Selection from crystals of space group Cm that contain phosphorus by band gap

Which of 12 crystals of space group Cm that contain phosphorus has a band gap of 0.95 eV, within 0.06 eV? The band gap is calculated for one candidate at a time with PBE in CP2K. Structure relaxation was done separately, with PBEsol, before these calculations.

The mean atomic mass of each candidate is already known and is listed below.

```
candidate,mean atomic mass (u)
In7As3P4,82.3
Al3GaAsP3,39.8
Ta3Nb2VAsP5,84.1
Al2Ga2As3P,56.1
AlGa7As5P3,61.4
Ga5AsP4,54.7
Al4Ga3As5P2,53.8
Al7As3P4,38.4
AlGa4InP6,50.5
GaIn3As2P2,78.2
Ga2In2As3P,78.1
Ga7As3P4,59.8
```

Among crystals of space group Cm that contain phosphorus, a higher mean atomic mass mostly goes with a smaller band gap, according to earlier results. The search uses this. Run 1 is AlGa4InP6. Its band gap is 1.33 eV. The value is above the target, so AlGa7As5P3 comes next. Its mean atomic mass, 61.4 u, is higher, and its result is 0.94 eV. The target value 0.95 eV is met by this crystal, and the search stops.